## Finding the biaxial strain in the (0001) plane that gives RbScO2 (P6_3/mmc) the wanted mean nearest-neighbour distance

I looked for the biaxial strain in the (0001) plane that brings the mean nearest-neighbour distance of RbScO2 (P6_3/mmc) to 2.2986 Å, within 0.0030 Å, using PBE in the unnamed plane-wave code. The calculations can only be done at -4.5, -3, -1.5 and 0 %. Any answer has to come from that set.

Starting at 0 %, the result is 2.3479 Å. The value so far is too high. Since stretching a crystal usually moves its atoms apart, the next setting to try is -3 %, which gave 2.3133 Å. A straight line through the last two runs hits the target at about -4.3 %. The nearest setting available is -4.5 %, which gives 2.2966 Å. This one is inside the tolerance, which ends the search.